We search 12 crystals that contain magnesium for an effective hole mass of 0.409 mₑ. The tolerance is 0.100 mₑ. Candidates are calculated one after the other with mBJ in VASP 6.6.1. Structural relaxation was done separately, with PBE.

Earlier calculations give the band gap of each candidate:

```
candidate,band gap (eV)
MgHfTiPbO6 (R3m),3.67
MgBeO2 (P3m1),5.93
Mg4Zn3O7 (R3m),4.01
Mg2ZnHgTe3Se (Aem2),1.69
Mg3Zn2Cd3Se3S5 (Cm),2.90
Mg2GeSnO6 (R3),4.69
Mg4Si3GeN8 (P1),4.83
Mg2TiGeO6 (R3),4.40
Mg2Zn3Te4Se (R3m),1.77
RbMg2BO3F2 (R32),8.34
Mg2Zn5O7 (R3m),2.88
Mg3Zn4CdSe8 (Pm),2.82
```

In earlier results for crystals that contain magnesium, a larger effective hole mass mostly comes with a larger band gap. Candidates are chosen with this in mind.

We start with Mg2Zn5O7. It gives 1.402 mₑ.

Since the value is too high, we try Mg2ZnHgTe3Se. Its band gap of 1.69 eV is smaller. The result is 0.379 mₑ.

It meets the target within the tolerance. The search ends after two runs.